We want to find the share of Na replaced by Ag at which the band gap of Na3CuI4 (P-43m) comes to 1.7 eV, to within 0.1 eV, using PBE calculations in VASP. The calculations can be done at 0, 33.3, 66.7 and 100 % and at no other settings.

Our first calculation was done at 66.7 %. It gives 1.4 eV. The result falls short of the target, but one run alone cannot show which way to move. We therefore ran 100 %, which gives 1.1 eV. Drawing a straight line through the last two results puts the target at roughly 33 %. The next run was therefore at 33.3 %, the nearest available setting, and gives 1.8 eV. The value is within the tolerance, and we stopped the search at this point, after three runs in total.

The runs described so far are summarised below, in the order in which we made them.

```
share replaced (%)	band gap (eV)
66.7	1.4
100	1.1
33.3	1.8
```